This search goes through 15 point defects in crystals that contain tungsten to find one with a change in volume per atom of -1.48 %, within 0.20 %. Candidates are calculated one by one with PBE+D3(BJ), using VASP. Earlier calculations give the distance to the site's neighbours of each candidate, as listed below.

| candidate | crystal structure | defect | mean distance to neighbours (Å) |
|---|---|---|---|
| NbWSeS3 | P3m1 | 8.33% As | 2.546 |
| NbWTe2S2 | P3m1 | As-doped, cell of 24 atoms | 2.587 |
| WMoSe3S | P3m1 | N-doped, cell of 24 atoms | 2.004 |
| WTeS | C2/m | 25% In | 2.487 |
| WSnSe2S2 | P3m1 | V-doped, cell of 24 atoms | 2.480 |
| W2TeS3 | Pmn2_1 | P-doped, cell of 24 atoms | 2.431 |
| WMoTeS3 | P3m1 | 16.7% Bi | 2.939 |
| NbWS4 | R3m | Ta-doped, cell of 24 atoms | 2.446 |
| W4TeSe7 | P3m1 | I-doped, cell of 36 atoms | 2.760 |
| W2TeSe3 | P3m1 | 16.7% As | 2.557 |
| WMoSe2S2 | P3m1 | I-doped, cell of 36 atoms | 2.751 |
| WSnSe4 | P-6m2 | In-doped, cell of 24 atoms | 2.702 |
| VWTe2S2 | P-6m2 | In-doped, cell of 24 atoms | 2.867 |
| NbWMo2S8 | P3m1 | Sb-doped, cell of 36 atoms | 2.586 |
| WMoTe2Se2 | P-6m2 | 25% Bi, +1.2% biaxial strain in the (0001) plane | 2.948 |

Earlier results for point defects in crystals that contain tungsten show that those with a larger distance to the site's neighbours mostly have a larger change in volume per atom. This rule guides the choice of the next candidate.

First, In-doped WSnSe4 is calculated. The result is a change in volume per atom of -0.43 %.

To lower the result, we choose a smaller distance to the site's neighbours. The candidate As-doped NbWTe2S2 (2.587 Å) gives -1.51 %.

No further crystals need to be checked, because this result is within the tolerance. This crystal is the one that was looked for.